# Determination of the share of Sn replaced by Ge yielding a specified lattice parameter a for Sn3N4 (P6_3/m)

Calculations with PBEsol in GPAW were used to find the share of Sn replaced by Ge at which Sn3N4 (P6_3/m) attains a lattice parameter a of 8.08 Å, within 0.04 Å. Runs are restricted to the settings 0, 16.7, 66.7, 83.3 and 100 %.

The first run, at 83.3 %, gave 8.25 Å. As the value was too high and the direction of change was not yet known, a second run was made at 16.7 %. It gave 8.63 Å. As the value moved away from the target, the next run was placed at 100 %, on the other side. It gave 8.09 Å. The target of 8.08 Å was thus met within the tolerance, and no further runs were made.